The question is which pressure gives GaSb (zinc blende) a band gap of 0.427 eV, allowing 0.020 eV. It is settled by WC calculations in FLEUR MaX-R8.1. Structural relaxation preceded these calculations and was done with PBEsol. The data cover the settings 0, 2, 3 and 4 GPa and no others.

The search begins at 0 GPa, with a result of 0.000 eV. Too low a value at the very first setting, which lies at one end of the range, leaves settings on one side only. Of these, 3 GPa is tried next and gives 0.331 eV. A straight line through the last two runs reaches the target at about 3.9 GPa. The nearest available setting is 4 GPa, which gives 0.439 eV. With 0.439 eV at 4 GPa, the 0.427 eV target is reached after three runs.